**Progress on finding the strain along [11-20] under uniaxial stress that gives Ta5NbN6 (P-6) the wanted uniaxial stress**

For Ta5NbN6 (P-6) we set out to find the strain along [11-20] under uniaxial stress at which its uniaxial stress reaches −9.42 GPa, within 0.90 GPa, by calculation with PET-OMAD-S in UPET 0.3.1. Our runs are restricted to -2.4, -1.2, +1.2 and +2.4 %, which means any answer must come from among these points.

The search opened with a run at −1.2 %, which gave −4.57 GPa.

Since more stretching needs more tensile stress, and the value found so far was too high, the search shifted to −2.4 %, where the result was −8.98 GPa. That is close enough to the target of −9.42 GPa, and no further runs were needed.